Using PBEsol in VASP 6.6.1, we determine the biaxial strain in the (001) plane at which MnPt7 (Cmmm) attains a density of 19.86 g/cm³, to within 0.02 g/cm³. We compute this quantity only at -1.5, -0.75, 0, +0.75 and +1.5 %.

The first run, at +1.5 %, gives 19.76 g/cm³. With the current value too low, we turn to 0 %, because stretching a crystal usually lowers its density. This run yields 19.96 g/cm³. From a linear estimate, the target lies at about +0.75 %. The nearest setting we can use is +0.75 %, and it yields 19.86 g/cm³. This run satisfies the tolerance and completes the search.

The following table collects every run in the order we carried it out.

| strain (%) | density (g/cm³) |
|---|---|
| 1.5 | 19.76 |
| 0 | 19.96 |
| 0.75 | 19.86 |